The question is which of 10 crystals of four elements has a mean nearest-neighbour distance of 2.368 Å, within 0.040 Å. We calculate the mean nearest-neighbour distance one candidate at a time, with MACE-MPA-0 in MACE 0.3.16. We already know the mean atomic mass of all candidates, as follows.

\begin{tabular}{lrr}
\hline
candidate & structure & mean atomic mass (u) \\
\hline
Ba3VRhO7 & I4mm & 56.5 \\
CaCdAsCl & P-6m2 & 65.7 \\
Ni2Pd2Si3Ge & Pm & 60.9 \\
Mn2CoNiP2 & Pmn2\_1 & 48.2 \\
Cr2MoCN2 & Amm2 & 40.0 \\
TiHgB2O6 & R-3 & 36.6 \\
HfTaVSi6 & P2 & 64.3 \\
Ca2ZrTiO6 & P4/mmm & 31.5 \\
CoPtSiGe & P2\_1 & 88.7 \\
LaYH6O6 & P-6 & 23.6 \\
\hline
\end{tabular}

In earlier results for crystals of four elements, the mean atomic mass and the mean nearest-neighbour distance mostly rise together: a higher mean atomic mass tends to come with a larger mean nearest-neighbour distance. This informs which candidate we take. The first candidate is CaCdAsCl, and its mean nearest-neighbour distance comes out as 2.712 Å. Since the value is too high, we pick a candidate with a lower mean atomic mass. That is Mn2CoNiP2, at 48.2 u, which yields 2.247 Å. A straight line through the last two results puts the target at a mean atomic mass of about 52.8 u. Of the remaining candidates, Ba3VRhO7 comes nearest (56.5 u), and it gives 2.178 Å. With Ba3VRhO7, the value went the wrong way despite the rule of thumb. Evidently the mean atomic mass is not the only factor, and the search goes on. We are below the target, so we move to a higher mean atomic mass and take HfTaVSi6 (64.3 u). The result is 2.541 Å. The straight line through the two most recent results meets the target at a mean atomic mass near 60.6 u. So Ni2Pd2Si3Ge is next, at 60.9 u, and it gives 2.377 Å. With this crystal the target of 2.368 Å is met, and the search ends after five runs.